Among 10 crystals of space group Imm2, a shear modulus of 66 GPa, within 5 GPa, is sought. Each candidate is calculated in turn with PET-OMAD-S in UPET 0.3.1.

Values of the mean nearest-neighbour distance, taken from earlier calculations, are listed for all candidates.

```
candidate    mean nearest-neighbour distance (Å)
TiRuMo2CN                                   2.03
Cd2HgS3                                     2.53
MgCd4Te3Se2                                 2.72
Al2GaAs2N                                   2.10
ZnCd2S3                                     2.39
GaIn4N5                                     2.08
Cd2HgSe2S                                   2.59
Si2Ge3Sn                                    2.43
HfTa2Nb2C5                                  2.22
Hf2TiCN2                                    2.20
```

Among crystals of space group Imm2, those with a larger mean nearest-neighbour distance have mostly had a lower shear modulus in earlier results, and the search uses this.

Al2GaAs2N is calculated first and gives 49 GPa. The value lies below the target, so TiRuMo2CN is chosen for its smaller mean nearest-neighbour distance, 2.03 Å. It yields 113 GPa. Drawing a straight line through the two most recent results points to a mean nearest-neighbour distance of roughly 2.08 Å. Among the candidates left, GaIn4N5 lies closest, at 2.08 Å, and its calculation returned 57 GPa. The three runs ended without a result for 66 GPa. No untried candidate has a mean nearest-neighbour distance between 2.03 Å and 2.08 Å, the range in which the results and the search rule place the wanted crystal. The closest was GaIn4N5, with 57 GPa.